# Screening films that contain vanadium for a given ionisation energy

Question: which of 8 films that contain vanadium reaches an ionisation energy of 4.6 eV, within 0.1 eV? Candidates are taken one by one and calculated with r2SCAN in the unnamed plane-wave code.

From previous calculations, the mean nearest-neighbour distances of the candidates are:

| candidate | crystal structure | film | mean nearest-neighbour distance (Å) |
|---|---|---|---|
| ZrTiVN3(11-20) | P3m1 | 9.1 Å | 2.012 |
| TaVO5(010) | P2_1/m | 3.7 Å | 1.749 |
| VTlO3(010) | Pbcm | 21.9 Å | 1.902 |
| MgVO3(010) | Cmcm | 10.1 Å | 1.815 |
| LuVO4(110) | I4_1/amd | 7.5 Å | 1.793 |
| V2Cd2O7(110) | C2/m | 5.5 Å | 1.792 |
| Ca2VN3(001) | C2/c | 11.5 Å | 1.973 |
| HfVO4(010) | Cmmm | 6.6 Å | 1.905 |

For films that contain vanadium, earlier results suggest that mean nearest-neighbour distance and ionisation energy move in opposite directions: a larger mean nearest-neighbour distance usually means a lower ionisation energy. This is how the candidates are chosen.

The first candidate is LuVO4(110), with an ionisation energy of 7.9 eV.

Since the value lies above the target, we take ZrTiVN3(11-20), whose mean nearest-neighbour distance is larger at 2.012 Å. Its result is 2.8 eV.

A straight line through the last two results puts the target at a mean nearest-neighbour distance of about 1.935 Å. Of the crystals left, HfVO4(010) comes nearest, at 1.905 Å, and gives 5.4 eV.

Too high, so a larger mean nearest-neighbour distance is wanted next. Ca2VN3(001), with 1.973 Å, gives 4.6 eV.

That matches the target 4.6 eV within the tolerance, and the search ends after four runs.